## Search over strain along [010] under uniaxial stress for the minimum direct gap of BiSCl (Pnma)

At which strain along [010] under uniaxial stress does BiSCl (Pnma) have a minimum direct gap of 2.51 eV? Tolerance 0.01 eV. Runs use HSE06@PBE in GPAW 26.7.0. Note on geometry. Relaxed earlier with PBE+D3(BJ), a different method. The available settings are -4.5, -3, -1.5 and 0 %. Nothing in between can be run.

First calculation at -4.5 % gives 2.73 eV. Too high at the first run, which sat at the edge of the settings. So we can only go one way. The next run uses -1.5 %. Result: 2.57 eV. A line through the last two points hits the target near -0.4 %. Closest option is 0 %. Got 2.51 eV. Result at 0 % is 2.51 eV. That meets 2.51 eV. Stopping here.